At which share of Ba replaced by Sr does the lattice parameter a of BaO2 (I4/mmm) come to 3.779 Å, within 0.010 Å? Calculations with PBEsol in the unnamed plane-wave code give the answer. Results can be looked up for the settings 0, 25, 50, 75 and 100 %, but not for any intermediate setting.

At 75 %, the first run gives 3.587 Å. That is too low, and one run alone does not show which way to go, so a second run is made at 25 %. It gives 3.715 Å. We are closer but not yet there, so the next run goes further, to 0 %, and gives 3.774 Å. The target is reached at 0 %, where the value is 3.774 Å. That took three runs altogether.

The runs described so far are summarised below, in the order in which they were made.

```
share replaced (%)  a (Å)
75                  3.587
25                  3.715
0                   3.774
```